The aim is to identify, among 14 crystals of space group Pm, one with a mean nearest-neighbour distance of 2.074 Å within 0.030 Å, and to this end the candidates are calculated one at a time with PBEsol in the unnamed code.

The table below lists the candidates together with their mean atomic mass, which is already known.

```
candidate      mean atomic mass (u)
Cs4Sn4BrCl11                     74
Ga2In2As3P                       78
MgCdCu2O4                        41
TaW5Mo2                         162
Pt4Si3Ge                        117
Ti3Nb2Cr3N8                      37
Ni2Pt2SiGe3                      94
Ni2PdRuSi2Ge2                    66
Ag6MoGeS8                        67
SiGe3Sn2N8                       43
Al3In5Sb6P2                      90
Si4Ge3Pb4C5                      76
Ag5AuSn2                        122
Ni3PtSi3Ge                       66
```

For crystals of space group Pm, earlier results indicate that a higher mean atomic mass mostly comes with a larger mean nearest-neighbour distance. This relation is used to direct the search.

The search begins with Ni2Pt2SiGe3, whose mean nearest-neighbour distance comes out as 2.391 Å. Since this is too high, a crystal with a lower mean atomic mass is taken next: Ni2PdRuSi2Ge2, with a mean atomic mass of 66 u, which gives 2.355 Å. With the value too high, the next choice is Ti3Nb2Cr3N8, which has a lower mean atomic mass of 37 u and gives 2.067 Å. This crystal thus meets the target of 2.074 Å, which concludes the search.